# Searching crystals of space group P-3m1 that contain selenium for a given maximum zone-centre phonon frequency without LO shift

Problem: find a crystal among 10 crystals of space group P-3m1 that contain selenium with a maximum zone-centre phonon frequency without LO shift of 204 cm⁻¹, within 3 cm⁻¹. Method: calculate the maximum zone-centre phonon frequency without LO shift with PBEsol in the unnamed code, candidate by candidate. Earlier calculations give the bulk modulus of each candidate, as listed in the table below.

```json
[
  {"candidate": "Ge3SeS2", "bulk modulus (GPa)": 69.82},
  {"candidate": "Ce2ZrSe6", "bulk modulus (GPa)": 71.61},
  {"candidate": "Sc2Se3", "bulk modulus (GPa)": 23.71},
  {"candidate": "Pb3SeS2", "bulk modulus (GPa)": 57.61},
  {"candidate": "Sr3SeS2", "bulk modulus (GPa)": 50.44},
  {"candidate": "Ba3SeS2", "bulk modulus (GPa)": 44.30},
  {"candidate": "Y2Se3", "bulk modulus (GPa)": 60.76},
  {"candidate": "CdPb2SeS2", "bulk modulus (GPa)": 64.51},
  {"candidate": "MgPb2SeS2", "bulk modulus (GPa)": 62.30},
  {"candidate": "K3NaSe2O8", "bulk modulus (GPa)": 30.48}
]
```

For crystals of space group P-3m1 that contain selenium, earlier results show that bulk modulus and maximum zone-centre phonon frequency without LO shift mostly move in opposite directions: a higher bulk modulus usually means a lower maximum zone-centre phonon frequency without LO shift. The choice follows from this. We begin with MgPb2SeS2. Its maximum zone-centre phonon frequency without LO shift comes out as 245 cm⁻¹. To bring the value down, we pick a crystal whose bulk modulus is higher: CdPb2SeS2, at 64.51 GPa. The result is 238 cm⁻¹. Since the value is too high, we choose Ge3SeS2, whose bulk modulus is higher, at 69.82 GPa. Its result is 252 cm⁻¹. With Ge3SeS2, the value moved away from the target instead of towards it. This shows that the bulk modulus does not settle the matter alone, and the search continues. To bring the value down, we pick a crystal whose bulk modulus is higher: Ce2ZrSe6, at 71.61 GPa. The result is 205 cm⁻¹. The search is therefore complete after four runs, and this crystal is the answer.